Screening crystals of space group P-42m by formation energy

I searched 10 crystals of space group P-42m for a formation energy of −0.5562 eV/atom, allowing 0.1000 eV/atom. The calculations were made with PBEsol in Quantum ESPRESSO, one candidate after another.

The following table gives the mean nearest-neighbour distance of the candidates, taken from earlier calculations.

```
candidate     mean nearest-neighbour distance (Å)
Zr2HfTiO8                                    1.99
LiTaCu2Se4                                   2.44
CaCdCu4Sn2S8                                 2.35
B4SbAs2P                                     2.05
Al2GaInN4                                    1.94
Al4SbAs2P                                    2.45
ScAl2InN4                                    1.97
TaCuAg2Se4                                   2.46
Al4Sb2AsP                                    2.48
BaCa3Zr4O12                                  2.17
```

In earlier results for crystals of space group P-42m, the mean nearest-neighbour distances and formation energies mostly rise together, a larger mean nearest-neighbour distance going with a higher formation energy. I used this when choosing among the candidates.

1. I began with TaCuAg2Se4, whose formation energy came out as −0.4150 eV/atom.
2. Since this exceeds the target, I turned to a crystal with a smaller mean nearest-neighbour distance, namely LiTaCu2Se4 (2.44 Å), and obtained −0.6418 eV/atom.

This is the crystal I was looking for, so the search ends here.